The task here is to find the pressure at which GeO2 (rutile) has a phonon-limited electron mobility at 300 K of 393.7 cm²/(V s), allowing 0.4 cm²/(V s) either way. The calculations use PBEsol in Quantum ESPRESSO. The mobility also draws on other calculations: HSE06 bands from VASP, and GGA electron–phonon couplings from Quantum ESPRESSO. For this question, I am limited to 0, 1.5, 3 and 6 GPa.

A run at 0 GPa comes first, and it yields 402.2 cm²/(V s). My first run used a setting at the end of the range, and its value came out too high. Only settings on one side remain, so I try 1.5 GPa next, which gives 397.2 cm²/(V s).

Fitting a straight line through the two latest runs, I estimate 2.5 GPa. At 3 GPa, the closest setting available, the value is 394.8 cm²/(V s). Going in the same direction, I try 6 GPa next, since the last step did not go far enough. It gives 392.7 cm²/(V s). Between the neighbouring settings 3 GPa and 6 GPa the result passes 393.7 cm²/(V s), but neither of them comes within the tolerance. Of the two, 6 GPa is closer, giving 392.7 cm²/(V s). If I draw a straight line between them, it meets the target at roughly 4.6 GPa.